**Adjustment of biaxial strain in the (001) plane to reach a specified density for Rb4NCl (C2/m)**

The biaxial strain in the (001) plane required for the density of Rb4NCl (C2/m) to reach 2.462 g/cm³, within a tolerance of 0.007 g/cm³, is located by a series of PBEsol runs in VASP. Only the settings -3.6, -2.4, -1.2 and 0 % were accessible to the calculations.

A value of 2.373 g/cm³ results from the initial calculation at 0 %. Because stretching a crystal usually lowers its density and the current value was too low, -1.2 % was chosen for the next run, giving 2.416 g/cm³.

Linear estimation based on the last two runs gives a setting of about -2.5 %. The run at -2.4 %, the closest available, results in 2.466 g/cm³. This result is within the tolerance, so the search was concluded.

Every run is reported in the table below in the order in which it was made.

\begin{tabular}{lr}
\hline
strain (\%) & density (g/cm³) \\
\hline
0 & 2.373 \\
-1.2 & 2.416 \\
-2.4 & 2.466 \\
\hline
\end{tabular}